## Finding the biaxial strain in the (001) plane at which MgCdSeS (Pmm2) reaches a given volume per atom

In this exercise, the biaxial strain in the (001) plane is varied until the volume per atom of MgCdSeS (Pmm2) equals 25.12 Å³ within 0.02 Å³. The values are calculated with PBEsol using SIESTA 5.4.2. Runs may be carried out at -3, -2, -1 and 0 %, and at no other settings.

The calculation at 0 %, our starting point, gives 25.38 Å³.
We know from physics that stretching a crystal usually gives it more volume. With the present value too high, the appropriate next setting is −2 %, and the calculation there gives 25.13 Å³.
This agrees with the target within the tolerance, and the search concludes.